The target is an ionisation energy of 4.989 eV ± 0.090 eV. Among 11 films with (110) faces, candidates are calculated one by one using PBEsol (VASP).

For each candidate, the band gap is available from earlier calculations and is given in the table below.

| candidate | crystal structure | film | band gap (eV) |
|---|---|---|---|
| LiCl(110) | rock salt | 3.6 Å | 5.246 |
| MgCdTe2(110) | I-42d | 9.1 Å | 1.975 |
| ZnSiP2(110) | I-42d | 3.8 Å | 1.487 |
| Sc3In2N5(110) | C2/m | 9.1 Å | 0.735 |
| Cs2PtF6(110) | Fm-3m | 9.5 Å | 2.436 |
| NbBO4(110) | I4_1/amd | 8.8 Å | 2.729 |
| K2PtCl6(110) | Fm-3m | 13.7 Å | 1.736 |
| Si4AsN3O2(110) | – | 9 Å, As at the surface | 0.867 |
| Cs2SnCl6(110) | Fm-3m | 7.3 Å | 2.926 |
| Cs3I2Br(110) | P4/mmm | 6.3 Å | 3.691 |
| InAgSe2(110) | I-42d | 10.7 Å | 0.931 |

Candidates are ordered using a trend found earlier for films with (110) faces, in which a larger band gap mostly goes with a higher ionisation energy.

Initial candidate: Cs2PtF6(110), with 6.496 eV. Since the result is too high, the next candidate has a smaller band gap. Sc3In2N5(110), with 0.735 eV, gives 4.031 eV. A linear estimate in band gap gives about 1.396 eV. The best match left is ZnSiP2(110) (1.487 eV), with 5.864 eV. From a linear fit to the last two results, the target corresponds to a band gap near 1.128 eV. InAgSe2(110), at 0.931 eV, is calculated next: 5.617 eV. The next candidate, Si4AsN3O2(110), has a smaller band gap of 0.867 eV, chosen because the last result was too high. Its result is 5.509 eV. We find no crystal that meets the criterion. The expected band gap lies between 0.735 eV and 0.867 eV, as inferred from the computed values and the rule used to select candidates. None of the candidates not yet computed has a band gap in that range. The closest computed value, 5.509 eV, belongs to Si4AsN3O2(110).